Which of 9 crystals that contain potassium has a maximum zone-centre phonon frequency without LO shift of 891.3 cm⁻¹, within 30.0 cm⁻¹? The maximum zone-centre phonon frequency without LO shift is determined for one candidate at a time with the unnamed code using PBEsol.

The table below lists the volume per atom of each candidate, taken from earlier calculations.

```
candidate  structure  volume per atom (Å³)
KTl2AsO4       I-42m                  19.2
KNa2AgO2        I4mm                  18.2
K2GaInS4         I-4                  26.5
K2SiI5Br        I4mm                  36.7
KZnInH6        P-6m2                  14.9
K2Na3Cl5      I4/mmm                  25.7
K2Na3Br5      I4/mmm                  30.0
KV2O5           Pmmn                  14.3
KInTe2        I4/mcm                  33.3
```

Among crystals that contain potassium, earlier results indicate that a larger volume per atom mostly goes together with a lower maximum zone-centre phonon frequency without LO shift, which served as a guide in selecting the next candidate.

The first candidate is KZnInH6, whose maximum zone-centre phonon frequency without LO shift comes out as 1741.8 cm⁻¹. Because the last value is too high, K2Na3Br5 is chosen next for its larger volume per atom of 30.0 Å³, yielding 190.1 cm⁻¹. A straight line through the last two points indicates a volume per atom of about 23.2 Å³, and K2Na3Cl5, whose volume per atom of 25.7 Å³ is the nearest among the rest, returns 230.7 cm⁻¹. Too low a result leads next to KNa2AgO2, whose volume per atom of 18.2 Å³ is smaller, and the calculation gives 533.3 cm⁻¹. In this case the search was unsuccessful. Its guiding rule and the data gathered indicate that the wanted crystal would have a volume per atom between 14.9 Å³ and 18.2 Å³. Because no untested candidate lies within that interval, the search stopped at this point, with KNa2AgO2's value of 533.3 cm⁻¹ as the nearest result.